The task: find, among 12 films with (010) faces, a crystal whose net spin moment per atom is 1.85 μB within 0.06 μB. We run PBE in the unnamed plane-wave code, one candidate at a time.

The table shows the density of states near the Fermi level of every candidate, taken from earlier calculations.

```
candidate        crystal structure                    film  DOS within 0.2 eV of the Fermi level (states/eV per atom)
CrSb2(010)                    Pnnm                   6.9 Å                                                       0.60
Fe3CoNiPd(010)                Amm2                   7.4 Å                                                       1.06
Co9Cu(010)                    Amm2                  18.8 Å                                                       0.87
TiRuO4(010)                   Cmmm                  13.3 Å                                                       0.51
Fe3Se4(010)                   C2/m                   6.8 Å                                                       0.69
TiVO4(010)                    Cmmm                   9.9 Å                                                       0.34
La2CoRuO6(010)              P2_1/c                   8.6 Å                                                       0.54
TiAl2CoPt2(010)               Amm2                   5.8 Å                                                       0.75
TiV3O8(010)                   Immm                   9.7 Å                                                       0.30
FeB(010)                      Pnma                   8.8 Å                                                       0.88
Fe2NiPt(010)                  C2/m                   8.0 Å                                                       0.96
ZrVW2Si4(010)                    –  10 Å, V at the surface                                                       0.94
```

The choice follows a trend seen for films with (010) faces. Earlier results show that a higher density of states near the Fermi level mostly comes with a larger net spin moment per atom.

1. First up is TiRuO4(010), which gives 0.22 μB.
2. Too low. We move to a higher density of states near the Fermi level and take Fe3CoNiPd(010), with 1.06 states/eV per atom, which gives 1.88 μB.

That is close enough to 1.85 μB. This crystal is the answer, and the search took two runs.